The Drude plasma energy of 8 crystals of space group P-6m2 that contain germanium is to be calculated with r2SCAN in the unnamed plane-wave code, one candidate at a time, until one meets 4.53 eV within 0.06 eV.

The candidates and their Fermi velocities, known from earlier calculations, are listed below.

| candidate | mean Fermi velocity (×10⁵ m/s) |
|---|---|
| NbRuGe | 6.005 |
| TaNbGe2 | 3.887 |
| RuMoGe | 5.424 |
| Mo2GeC | 4.629 |
| VRuGe | 4.253 |
| BaAlGe | 4.863 |
| ZrWGe2 | 3.913 |
| TaRuGe | 6.200 |

For crystals of space group P-6m2 that contain germanium, earlier results indicate that the Drude plasma energy is mostly higher where the Fermi velocity is higher, and the search made use of this.

We begin with VRuGe, which gives 5.20 eV.

This is too high, so a crystal with a lower Fermi velocity comes next: TaNbGe2, whose Fermi velocity is 3.887 ×10⁵ m/s. It gives 4.51 eV.

Since this result lies within the tolerance, the crystal is the one sought, and no further candidates were needed.